Finding the thickness of a film with (10-10) faces that gives AlP (wurtzite) the wanted minimum direct gap

We want to find the thickness of a film with (10-10) faces at which AlP (wurtzite) has a minimum direct gap of 1.860 eV, give or take 0.001 eV. To find it, we run AM05 in SIESTA. The structures weren't relaxed again. They had been relaxed with PBEsol before. The set of possible runs is limited to 6.7, 10, 13.4 and 16.7 Å.

Our first setting is 6.7 Å, and it gives 2.076 eV. So the opening run was at the edge of the range, and it gave too high a value. There is no room to go further out, which means every remaining candidate is on one side. We take 13.4 Å next and get 1.860 eV. That meets the target of 1.860 eV within the tolerance. The search took two runs in total.